**Adjusting the volume per atom of Ga5In3N8 (Pm) by varying the biaxial strain in the (001) plane**

We wish to determine the biaxial strain in the (001) plane that brings the volume per atom of Ga5In3N8 (Pm) to 13.24 Å³, to within 0.01 Å³. The calculations are made in MACE 0.3.16 with MACE-MPA-0. The available settings are limited to 0, +0.5, +1 and +1.5 %, and the answer must be sought among these.

Our starting point is 0 %, which gives 13.15 Å³.

The value so far is too low. We know that stretching a crystal usually gives it more volume, so the next setting to try is +0.5 %. It gives 13.24 Å³. The result meets the target of 13.24 Å³ within the tolerance, and no further runs are needed.